For RuO4 (C2/c), we look for the strain along [001] under uniaxial stress that brings the uniaxial stress to 0.39 GPa, to within 0.04 GPa, using r2SCAN+D3(BJ) calculations in VASP 6.6.1. Runs can be done only at -1.6, -0.8, +0.8 and +1.6 %, and at no other settings.

At −1.6 %, the first result is −0.45 GPa. The value so far is too low. Since more stretching needs more tensile stress, the next run uses −0.8 %, which gives −0.21 GPa. Since the last step helped but fell short, we continue to +1.6 %. The result is 0.38 GPa. This is close enough to 0.39 GPa, and the search ends.

The table below lists every run described above, in the order in which it was made.

| strain (%) | uniaxial stress (GPa) |
|---|---|
| −1.6 | −0.45 |
| −0.8 | −0.21 |
| 1.6 | 0.38 |